# Matching a set band gap among crystals of space group I4_1/a

This search covers 8 crystals of space group I4_1/a. It seeks a band gap of 4.2 eV (tolerance 0.2 eV) and calculates it with PBE in CP2K 2026.2 for one candidate at a time. The geometries come from an earlier relaxation with r2SCAN. Known mean atomic masses of the candidates:

| candidate | mean atomic mass (u) |
|---|---|
| GeSnO4 | 42.56 |
| ScNbO4 | 33.64 |
| HfV2H4 | 40.63 |
| TiV2H4 | 21.97 |
| MgNi2O4 | 29.38 |
| ScTaO4 | 48.32 |
| CaNi2O4 | 31.64 |
| BaWO4 | 64.19 |

Guide for crystals of space group I4_1/a, from earlier results: a higher mean atomic mass mostly comes with a larger band gap. For HfV2H4, the first candidate, the result is 0.0 eV. That is too low, so a crystal with a higher mean atomic mass is next: BaWO4, at 64.19 u. It gives 4.7 eV. That is too high, so a crystal with a lower mean atomic mass is next: ScTaO4, at 48.32 u. It gives 3.8 eV. Outcome: no match. The results and the search rule set a window for mean atomic mass from 48.32 u to 64.19 u. No untried candidate lies in the window. The closest result was 3.8 eV, for ScTaO4.